The task is to find the biaxial strain in the (001) plane at which the mean nearest-neighbour distance of Al2CdTe4 (I-4) reaches 2.6391 Å, within 0.0010 Å. LDA calculations in VASP provide the answer. The setup permits calculations at -3, -1.5, 0, +1.5 and +3 % and at no other settings.

At 0 %, the first run yields 2.6440 Å. The current result is too high, and stretching a crystal usually moves its atoms apart. The search therefore tries -3 % next and obtains 2.6330 Å. The linear estimate from the last two runs puts the target near -1.3 %. We run the closest setting, -1.5 %, and get 2.6385 Å. This lies within the tolerance around the target of 2.6391 Å, so the search stops after three runs.

The runs described above appear below in chronological order.

```
strain (%)  mean nearest-neighbour distance (Å)
0                                        2.6440
-3                                       2.6330
-1.5                                     2.6385
```